The aim is to find the biaxial strain in the (0001) plane at which HfCo6Ge6 (P6/mmm) has a mean nearest-neighbour distance of 2.449 Å, to within 0.001 Å. Calculations use PET-OMat-S in UPET 0.3.1. We can run the calculation at -2.4, -1.2, 0, +1.2 and +2.4 %, but not at any other setting.

At 0 %, the first result is 2.454 Å.
This is too high, and one run does not show which way to go. A second run at +2.4 % gives 2.449 Å.
The result is close enough to 2.449 Å, and no further runs are needed.